We look for a crystal with a density of 6.21 g/cm³, within 0.40 g/cm³, among 9 crystals of space group R-3m. Candidates are calculated one at a time with LDA, using Quantum ESPRESSO 7.5.

The table below lists the mean atomic mass of each candidate, which is already known.

```json
[
  {"candidate": "Rb2CdSe2O6", "mean atomic mass (u)": 48.8},
  {"candidate": "KYS2", "mean atomic mass (u)": 48.0},
  {"candidate": "KYO2", "mean atomic mass (u)": 40.0},
  {"candidate": "Hf5CN4", "mean atomic mass (u)": 96.0},
  {"candidate": "KYTe2", "mean atomic mass (u)": 95.8},
  {"candidate": "NaTlO2", "mean atomic mass (u)": 64.8},
  {"candidate": "KYSe2", "mean atomic mass (u)": 71.5},
  {"candidate": "HfTaC2", "mean atomic mass (u)": 95.9},
  {"candidate": "Ir", "mean atomic mass (u)": 192.2}
]
```

Since earlier results for crystals of space group R-3m mostly pair a higher mean atomic mass with a higher density, the mean atomic mass of each candidate serves as a guide to its density.

A first calculation for KYS2 gives a density of 3.32 g/cm³.

That is too low. A candidate with a higher mean atomic mass is needed, so NaTlO2 (64.8 u) comes next and gives 8.32 g/cm³.

A linear estimate puts the target at a mean atomic mass of about 57.7 u. Of the remaining crystals, Rb2CdSe2O6 comes closest with 48.8 u, and its calculation gives 5.04 g/cm³.

After three runs, the search ends without a match. The results so far, together with the rule that guided the search, place the wanted crystal at a mean atomic mass between 48.8 u and 64.8 u. None of the remaining candidates falls in that range. The closest result was that of Rb2CdSe2O6, at 5.04 g/cm³.